Among 12 crystals of three elements, a crystal with a formation energy of -0.51 eV/atom, within 0.10 eV/atom, is sought. Candidates are calculated one after another with PBEsol, using the unnamed code.

Earlier calculations provide the mean nearest-neighbour distance for every candidate. These values are given in the following table.

```
candidate  structure  mean nearest-neighbour distance (Å)
ScCuTe2        I-42d                                 2.62
GeSn3O8         Cmmm                                 1.97
Hf3VCo4        Im-3m                                 2.65
NiRu2Si6      I4/mmm                                 2.38
Hf2GeO6         Immm                                 2.11
Zr8C3N5         C2/m                                 2.29
In2TeS2       I4_1md                                 2.52
ZrVMo2          P2/m                                 2.66
Na3CrF6        P-31c                                 2.02
TiMo2N        P4/nmm                                 2.18
InAg6Sn        P-6m2                                 2.91
Al12CuRu        Amm2                                 2.56
```

For crystals of three elements, the formation energy is mostly higher where the mean nearest-neighbour distance is larger, according to earlier results. This relation informs the selection. The first calculation concerns Hf3VCo4. Its formation energy comes out at -0.26 eV/atom. This is above the target, so a crystal with a smaller mean nearest-neighbour distance is taken next. The choice is ScCuTe2, whose mean nearest-neighbour distance is 2.62 Å, and it gives -0.56 eV/atom. With this result inside the tolerance, the search identifies this crystal as the one sought.